## Matching a wanted band gap within a set of crystals of space group P3m1

The task is to find a crystal with a band gap of 1.103 eV, within 0.100 eV. There are 11 crystals of space group P3m1 to choose from. We calculate them one by one with HSE06@PBE in GPAW. The atomic positions and cells had been relaxed with PBEsol before these runs.

The known values of the mean atomic mass are these:

```
candidate     mean atomic mass (u)
MgCd5Se6                        88
ZrSi5C6                         25
HgPbSe2                        141
Y2GaBN4                         39
Y6AlGaN8                        46
MgZn2S3                         42
Al5InP6                         36
AlGaB2N4                        22
Zn4TeS3                         61
Zn2Pb2Te2SeS                   114
MgZn2HgS4                       60
```

Among crystals of space group P3m1, a higher mean atomic mass mostly goes with a smaller band gap. Earlier results show this. It guides our choice.

The search begins with ZrSi5C6, which gives 1.782 eV.

This is too high. So we pick a crystal with a higher mean atomic mass: Y6AlGaN8, with 46 u. It gives 2.143 eV.

Against the rule of thumb, Y6AlGaN8 takes us away from the target. The mean atomic mass is not the only factor. The search continues. We need a lower value and turn to Zn4TeS3, with a higher mean atomic mass of 61 u. It returns 1.107 eV.

With this crystal the search is complete.